Using SIESTA 5.4.2 with PBE, we search for the pressure at which the volume per atom of Co3NiSi8 (Cmmm) equals 12.49 Å³, allowing 0.06 Å³. Runs can be performed at 0, 5, 10 and 15 GPa, but not at any intermediate setting.

Our first run is at 15 GPa and gives 12.10 Å³.
The value we have is too low, and pressure lowers the volume per atom. This places the next run at 10 GPa, which returns 12.37 Å³.
Not far enough yet. Continuing to 5 GPa gives 12.67 Å³.
The target of 12.49 Å³ lies between the results for 5 GPa and 10 GPa, which are neighbouring settings, but neither is within the tolerance. The closest is 10 GPa, with 12.37 Å³. A straight line between the two results reaches the target at about 8.0 GPa.